We have 12 crystals of three elements and want one with a minimum direct gap of 1.85 eV, give or take 0.10 eV. The minimum direct gap is calculated with PBE+D2, using Quantum ESPRESSO 7.5, for one crystal at a time. The crystal structures were relaxed beforehand with a different method, PBE.

The mean atomic mass of all candidates is known beforehand and is given in the table.

| candidate | mean atomic mass (u) |
|---|---|
| TiSiO4 (P2) | 23 |
| Si3Ge3N8 (R-3m) | 30 |
| ScCuSe2 (I-42d) | 67 |
| YGa2N3 (P-3m1) | 45 |
| K4P3Br3 (Cm) | 49 |
| NaScO2 (R-3m) | 25 |
| In2Ge2O7 (C2/m) | 44 |
| Si4GeC5 (P3m1) | 25 |
| AlCuSe2 (I-42d) | 62 |
| Rb3TiF7 (P4/mbm) | 40 |
| MgSiAs2 (I-42d) | 51 |
| B3SbP2 (P3m1) | 36 |

We can use what is known about crystals of three elements. In earlier results, those with a higher mean atomic mass mostly had a smaller minimum direct gap, and we choose the next candidate accordingly. For AlCuSe2, our first candidate, the calculation gives 0.81 eV. That is too low, so we turn to a crystal with a lower mean atomic mass: K4P3Br3, with 49 u. It gives 1.90 eV. This result agrees with 1.85 eV within the tolerance, and the search ends with this crystal after two runs.